### Uniaxial stress of CaMo6S8 (R-3) as a function of strain along [0001] under uniaxial stress

Goal of this search: a uniaxial stress of -1.2 GPa for CaMo6S8 (R-3), with a tolerance of 0.2 GPa. The setting varied is strain along [0001] under uniaxial stress. Calculations use GFN1-xTB in tblite. We may pick from -1.6, -0.8, +0.8 and +1.6 %. No other setting can be run.

The first run, at +0.8 %, gives 1.2 GPa. Our value is too high. Because more stretching needs more tensile stress, the search moves toward -1.6 %. That run gives -2.7 GPa. Next comes a linear estimate. The last two runs point to about -0.68 %. At -0.8 %, the closest setting, the result is -1.3 GPa. It meets the tolerance. In total the search took three runs.

The table below lists every run described above, in the order in which it was made.

```
strain (%)	uniaxial stress (GPa)
0.8	1.2
-1.6	-2.7
-0.8	-1.3
```